Using SevenNet-0 in SevenNet 0.13.0, we search for the biaxial strain in the (11-20) plane at which the mean nearest-neighbour distance of WMoN2 (P-3m1) comes to 2.2013 Å, allowing a deviation of 0.0020 Å. The setting must come from the list -2, -1, 0, +1 and +2 %, as these are the only values at which a run is possible.

The search opens with a run at 0 %. It yields 2.1923 Å. The value so far is too low. Since stretching a crystal usually moves its atoms apart, the next run moves to +2 %, which gives 2.2012 Å. Here the result reaches the target of 2.2013 Å within the tolerance, and the search ends.